RuSe2 (Pa-3): finding the pressure that gives the wanted mean nearest-neighbour distance

The question here is which pressure gives RuSe2 (Pa-3) a mean nearest-neighbour distance of 2.4270 Å, within 0.0020 Å. I calculated it with PET-OMAD-S in UPET. The only settings available for runs are 0, 1.5, 3, 4.5 and 6 GPa.

At 0 GPa the result is 2.4589 Å. The result so far is too high. Since pressure usually brings the atoms closer together, I moved to 3 GPa, which gives 2.4428 Å.

By a straight line through the two latest results the target lies at about 5.9 GPa. At 6 GPa, the closest available, I get 2.4282 Å. That is within the tolerance, so the search ends here.

The table below lists every run from this page in the order they were done.

| pressure (GPa) | mean nearest-neighbour distance (Å) |
|---|---|
| 0 | 2.4589 |
| 3 | 2.4428 |
| 6 | 2.4282 |